### Search over biaxial strain in the (0001) plane for a prescribed density of Ga4TeSe3 (P3m1)

At which biaxial strain in the (0001) plane does the density of Ga4TeSe3 (P3m1) come to 5.170 g/cm³ within 0.006 g/cm³? This was determined from a series of PBE+D3(BJ) calculations performed with VASP 6.6.1. Runs are available at -0.5, 0, +0.5 and +1 % and at no other settings.

The initial setting of +1 % results in 5.119 g/cm³. The value obtained so far is too low. Since stretching a crystal usually lowers its density, the next run was made at +0.5 %, which gives 5.152 g/cm³.

From the last two runs, a linear estimate puts the target at approximately +0.23 %. At 0 %, the closest available setting, the value is 5.181 g/cm³. Neither 0 % nor +0.5 %, which are neighbours among the available settings, gives a result within the tolerance, although the target of 5.170 g/cm³ lies between the two. The closer is 0 %, at 5.181 g/cm³. A straight-line estimate between the two results places the target at approximately +0.19 %.